The question is this. At which share of Pd replaced by Pt does the shear modulus of ScPdSb (half-Heusler) reach 35.5 GPa, within 0.7 GPa? Calculations with MACE-MPA-0 in MACE will answer it. Only the settings 0, 25, 50, 75 and 100 % can be computed. Values between them are not available.

A first calculation at 100 % yields 50.0 GPa. The value from the first run is too high. That run used the outermost setting, so nothing lies further in that direction. We therefore turn to 75 %, and obtain 46.7 GPa. The step was in the right direction but too small. The next setting is 50 %. There the value is 43.2 GPa. The direction was correct, yet the target was not reached. We continue to 0 %. The result is 35.2 GPa. That value falls within the tolerance, and the search stops here.